## The share of Fe replaced by Ni at which FeB (Pnma) reaches a chosen formation energy

The target is a formation energy of -0.36 eV/atom for FeB (Pnma), with a tolerance of 0.01 eV/atom, and the setting to be varied is the share of Fe replaced by Ni. The calculations are done with PBEsol in VASP. The calculations are possible at the settings 0, 25, 50, 75 and 100 % and at no others.

The first calculation, at 50 %, gives -0.41 eV/atom. Because the result is too low and a single run cannot reveal the direction to take, a further calculation follows at 25 %. It gives -0.43 eV/atom. The change was in the wrong direction. Reversing it, a calculation at 75 % gives -0.36 eV/atom. With this result the target of -0.36 eV/atom is met within the tolerance, and the search ends.

The following table gathers the runs described above and gives them in the order in which they were done.

| share replaced (%) | formation energy (eV/atom) |
|---|---|
| 50 | -0.41 |
| 25 | -0.43 |
| 75 | -0.36 |